The biaxial strain in the (0001) plane at which GaBAsN (P-6m2) reaches a given strain normal to the plane

At what biaxial strain in the (0001) plane does the strain normal to the plane of GaBAsN (P-6m2) come to −0.41 %, within 0.04 %? This is answered by calculations with LDA, carried out in VASP. The settings covered by the runs are -1, -0.5, +0.5 and +1 %. No other settings can be checked with this data.

The search starts at −1 %, where the result is 0.31 %. Because a crystal that is stretched in a plane usually gets thinner across it, a value that is too high tells us which side to search next. The next setting is +0.5 %, with a result of −0.21 %. Following a straight line through the two most recent runs, the target would be met at roughly +1.08 %. At +1 %, the nearest setting, the result is −0.41 %. That lies close enough to the target of −0.41 %, so no further runs are needed.